## Matching a wanted elastic constant C44 among crystals that contain potassium

Which of 11 crystals that contain potassium has an elastic constant C44 of 14 GPa, within 1 GPa? To answer this, the candidates are calculated one at a time with PBE in GPAW. For each candidate, the mean nearest-neighbour distance is already known from earlier calculations. The following table gives these values.

```
candidate          structure  mean nearest-neighbour distance (Å)
RbKAu2               Heusler                                3.561
K2Na2PBr                P4mm                                3.030
K2O                      P-3                                2.652
CsKSnCl6               F-43m                                2.745
KCl                CsCl type                                3.306
KCdF3       cubic perovskite                                2.411
K2Si2Pb2O7               P-3                                1.930
KNa2PS4                I-42m                                2.413
K2Ca2BiAs               P4mm                                3.202
K4I3Cl                 Pm-3m                                3.505
K2TiF6                 P-3m1                                2.113
```

Earlier results for crystals that contain potassium show that those with a larger mean nearest-neighbour distance mostly have a lower elastic constant C44. This guides the choice.

The first calculation is for K4I3Cl. Its elastic constant C44 is 4 GPa.

This falls short of the target. The next crystal, K2TiF6, has a smaller mean nearest-neighbour distance of 2.113 Å. Its result is 8 GPa.

Since this is too low, K2Si2Pb2O7 is chosen next. Its mean nearest-neighbour distance, 1.930 Å, is smaller. It gives 13 GPa.

This crystal fits. Three runs were made in all.